### The hunt through single layers that contain bromine for a given electron affinity

To find which of 9 single layers that contain bromine reaches an electron affinity of 4.685 eV, to within 0.040 eV, the candidates go through LDA calculations in the unnamed plane-wave code one at a time. Earlier calculations give the band gap of each candidate, as listed below.

| candidate | band gap (eV) |
|---|---|
| MgZnBr4 | 3.47 |
| NiBr2 | 0.29 |
| PbBr2 | 2.59 |
| MgMnBr4 | 1.17 |
| MnBr2 | 0.85 |
| MgCdBr4 | 3.40 |
| MgHgBr4 | 2.04 |
| Pb4I7Br | 2.37 |
| PbIBr | 2.23 |

Within single layers that contain bromine, earlier results link a larger band gap to a smaller electron affinity in most cases. That link steers the choice.

The first candidate is PbIBr, with an electron affinity of 4.298 eV. Since the result is too low, the search turns to MgMnBr4, whose band gap is smaller at 1.17 eV. Its result is 4.689 eV. This is the crystal the search was looking for, found after two runs.